I want the mean nearest-neighbour distance of CdS (wurtzite) to come to 2.537 Å, within 0.001 Å, and I search for the share of Cd replaced by Hg that achieves this with Stillinger-Weber calculations in LAMMPS. I can only run the calculations at 0, 33.3, 50, 83.3 and 100 %, so the answer must be picked from these settings.

At 0 %, the first result is 2.527 Å. My first run already used a setting at one end of the range, and its value came out too low. That leaves only settings on one side, so I try 50 % next. It gives 2.529 Å. The direction is right but the step was not large enough. I continue to 100 % and obtain 2.537 Å. Close enough: the search finishes here, after three runs in total.